Using Quantum ESPRESSO with PBEsol, we search for the strain along [0001] under uniaxial stress that gives Nb2AlC (P6_3/mmc) a mean nearest-neighbour distance of 2.3542 Å, accepting any result within 0.0010 Å of this value. Only the settings 0, +1.2, +2.4 and +3.6 % are admissible in the runs, which means that the search proceeds over these values alone.

A first calculation at 0 % gives a value of 2.3391 Å. As the current result is too low and stretching a crystal usually moves its atoms apart, the search continues on the side this indicates, with +2.4 %. That run gives 2.3514 Å.

Since the previous step was in the right direction but too short, we proceed to +3.6 %, where the result is 2.3581 Å. The target of 2.3542 Å is bracketed by the results for +2.4 % and +3.6 %, two neighbouring settings, but both remain outside the tolerance. Of the two, +2.4 % comes closest with 2.3514 Å. Linear interpolation suggests that the target would be met at about +2.9 %.